A search through single layers that contain bromine for a wanted minimum direct gap

Which of 8 single layers that contain bromine has a minimum direct gap of 4.01 eV, within 0.10 eV? To answer this, the minimum direct gap was calculated one candidate at a time using r2SCAN in the unnamed code. The mean nearest-neighbour distance of each candidate is already known from earlier calculations and is listed in the table below.

| candidate | mean nearest-neighbour distance (Å) |
|---|---|
| CdBr2 | 2.7936 |
| MgHgBr4 | 2.7221 |
| Sn2BrN | 2.3678 |
| Ge2BrN | 2.1531 |
| Pb2BrN | 2.4464 |
| Co2Br3Cl3 | 2.3074 |
| MgZnBr4 | 2.6380 |
| VBiBr2N2 | 2.2018 |

Earlier results for single layers that contain bromine show that those with a larger mean nearest-neighbour distance mostly also have a larger minimum direct gap, and this trend was used to guide the choice of candidates.

1. I started with MgHgBr4, and its minimum direct gap comes out as 2.59 eV.
2. The value is below the target, so the search moves to a candidate with a larger mean nearest-neighbour distance. This is CdBr2, whose mean nearest-neighbour distance is 2.7936 Å, and it gives 3.97 eV.

That is within the tolerance, which identifies this crystal as the one being searched for.